# Tuning of the strain normal to the plane of InBP2 (R3m) by biaxial strain in the (0001) plane

At which biaxial strain in the (0001) plane does the strain normal to the plane of InBP2 (R3m) come to -0.8 %, within 0.1 %? This is answered by PET-MAD-S 1.6 calculations carried out in UPET. Results can be obtained at -2, -1, +1 and +2 % and at no intermediate or additional settings.

Starting at -2 %, the result is 1.1 %. It is known that a crystal that is stretched in a plane usually gets thinner across it. With the current value too high, +1 % was therefore chosen next, and -0.4 % was obtained. Linear estimation from the last two runs gives about +1.8 %. The run is made at +2 %, the closest available, with the result -0.8 %. The target of -0.8 % is thus met within the tolerance, and the search is concluded after three runs.